Calculations with LDA in the unnamed plane-wave code were used to find the biaxial strain in the (0001) plane that brings the strain normal to the plane of Ta2N (P-31m) to -1.23 % within 0.10 %. The computed settings are restricted to -1.5, -0.75, +0.75 and +1.5 %.

The initial calculation at -0.75 % yields 0.71 %.

Because a crystal that is stretched in a plane usually gets thinner across it and the present value is too high, setting +1.5 % was taken next. It gave -1.29 %.

This is within the tolerance, and the search ends after two runs.

The setting that would give exactly -1.23 %, interpolated between the runs, is about +1.432 %.